A target Young's modulus among crystals that contain gallium

We seek a crystal with a Young's modulus of 143.62 GPa, within 8.00 GPa, among 13 crystals that contain gallium. Each candidate is calculated in turn with PET-OMat-S, using UPET 0.3.1.

Earlier calculations give the mean nearest-neighbour distance of each candidate. The values are listed below.

| candidate | structure | mean nearest-neighbour distance (Å) |
|---|---|---|
| Ga6In6Sb2AsP9 | Pm | 2.477 |
| Al2Ga4As5P | Cm | 2.454 |
| Ga3InN4 | P4/mmm | 2.101 |
| Mn6GaBi | P-6m2 | 2.546 |
| AlGaBiP | P1 | 2.496 |
| Ga2InAs3 | P6_3mc | 2.525 |
| Al2GaBN4 | Ama2 | 1.735 |
| AlGa2P2N | I-4m2 | 2.215 |
| SrGaSi | Pmma | 2.712 |
| Al3Ga2InP6 | Cm | 2.393 |
| Ga4In3P7 | R3m | 2.429 |
| Y2AlGa3N6 | P1 | 1.990 |
| Y3Al2GaN6 | P3m1 | 2.025 |

Among crystals that contain gallium, a larger mean nearest-neighbour distance mostly goes with a smaller value of the Young's modulus, according to earlier results. The search uses this relation.

The calculation begins with AlGaBiP and yields 69.20 GPa.

This result is too low. A crystal with a smaller mean nearest-neighbour distance is taken next. This is AlGa2P2N, with a mean nearest-neighbour distance of 2.215 Å, and it gives 142.69 GPa.

This crystal meets the target of 143.62 GPa within the tolerance. Two runs were needed in total.